### Tuning the transverse strain of GaInP2 (P3m1) by strain along [0001] under uniaxial stress

The task is to determine the strain along [0001] under uniaxial stress that brings the transverse strain of GaInP2 (P3m1) to 0.24 %, allowing a deviation of 0.04 %. Each run is an LDA calculation in VASP. Consider only -1.6, -0.8, +0.8 and +1.6 %, since runs at any other setting are not possible here.

The first run, at +0.8 %, gives -0.17 %. The value so far is too low. Since a crystal that is stretched in one direction usually shrinks across it, the next setting is -0.8 %. It gives 0.17 %. We proceed further, to -1.6 %, because the previous step fell short. It gives 0.37 %. The target 0.24 % is bracketed by the adjacent settings -1.6 % and -0.8 %, but no setting gives a result within the tolerance. Of the two, -0.8 % is closer, at 0.17 %. A linear estimate places the target at about -1.08 %.